## Ni3IrSi2Ge2 (Pm): setting the volume per atom by changing the biaxial strain in the (001) plane

The target is a volume per atom of 13.133 Å³ for Ni3IrSi2Ge2 (Pm), with a tolerance of 0.020 Å³. The biaxial strain in the (001) plane is varied, and each setting is calculated with LDA in SIESTA. Only the values 0, +1, +2 and +3 % can be sampled in the calculations.

The starting point is 0 %. It gives 12.893 Å³. The value is too low at this point. We moved to +2 %, since stretching a crystal usually gives it more volume. The new value is 13.122 Å³. The result is within the tolerance, so the search stops. In total we made two runs.